**Matching a required electron affinity within a set of films that contain aluminium**

Among 12 films that contain aluminium, a crystal with an electron affinity of 2.299 eV (tolerance 0.100 eV) was sought. Each candidate was calculated in turn with PBEsol in VASP.

The band gap of each candidate was already known from earlier calculations and is listed below.

```
candidate          crystal structure                    film  band gap (eV)
Al2InSb3(010)                   Imm2                  20.0 Å          0.512
Al3SbAsP(010)                     Cm                   6.1 Å          0.150
AlGa2N3(010)                    Imm2                   9.5 Å          2.077
Al4GaSb2P3(11-20)                R3m                   4.1 Å          1.663
Al3GaIn2N6(10-10)                  –  9 Å, In at the surface          1.182
AlGaCu2O4(001)                  Pnnm                   7.3 Å          1.030
Al2CO(11-20)                   P-6m2                   3.5 Å          2.184
ScAlO3(11-20)                    R3m                   9.6 Å          3.921
YAlN2(11-20)                    R-3m                   8.0 Å          0.803
AlBP2(11-20)                    P3m1                  10.5 Å          0.649
Al4GaP5(100)                     I-4                  13.0 Å          0.788
AlTlSeS(11-20)                   R3m                   7.3 Å          1.118
```

The choice was guided by earlier results for films that contain aluminium, among which a larger band gap mostly went with a smaller electron affinity. The first candidate was Al2CO(11-20), with an electron affinity of 3.364 eV. With the result too high, the search moved to a larger band gap: ScAlO3(11-20) (3.921 eV), which gave 2.372 eV. This crystal matched the requirement, and the search ended after two runs.